### Which of the crystals of space group R3m meets a set elastic constant C33

Using MACE with MACE-MPA-0, we calculate the elastic constant C33 of 9 crystals of space group R3m one at a time, until one reaches 258 GPa within 9 GPa. Known values of the volume per atom, taken from earlier calculations, are given for all candidates in the table.

| candidate | volume per atom (Å³) |
|---|---|
| LuYBiSb | 30.03 |
| YCuSeO | 18.27 |
| Si5Ge2C3 | 14.81 |
| Al4Sb2AsN | 22.76 |
| YTaNi2Sn2 | 19.62 |
| CdZnS2 | 23.13 |
| In2SbP | 31.20 |
| ZrHf2SnO8 | 11.10 |
| HfMoCN | 11.03 |

Earlier results for crystals of space group R3m show that those with a larger volume per atom mostly have a lower elastic constant C33. This guides the choice of candidates.

1. First up is HfMoCN: 339 GPa.
2. The value lies above the target. Next is YCuSeO, whose volume per atom of 18.27 Å³ is larger, and it gives 78 GPa.
3. The linear estimate from the last two results is a volume per atom of about 13.28 Å³. Si5Ge2C3, with 14.81 Å³, is nearest among those left and gives 254 GPa.

Si5Ge2C3 meets the target with 254 GPa, after three runs.